# Tuning the birefringence of BaYSe2F (P4/mmm) by biaxial strain in the (001) plane

For BaYSe2F (P4/mmm), the biaxial strain in the (001) plane is sought at which the birefringence equals -0.4124 to within 0.0010. The runs use PBEsol in the unnamed plane-wave code. Calculations can be done at -3, -2, -1 and 0 % and at no other setting.

Starting at 0 %, the result is -0.3897.

A value that is too high at the outermost setting leaves a single direction open. The search therefore continues with −1 % and obtains -0.3960.

A straight line through the two latest results crosses the target near −3.6 %. The closest available setting is −3 %, and it yields -0.4130.

This agrees with -0.4124 to within the tolerance, and the search is complete.

The following table gives each of these runs in order of execution.

```
strain (%)  birefringence, extraordinary less ordinary index
0                                                    −0.3897
−1                                                   −0.3960
−3                                                   −0.4130
```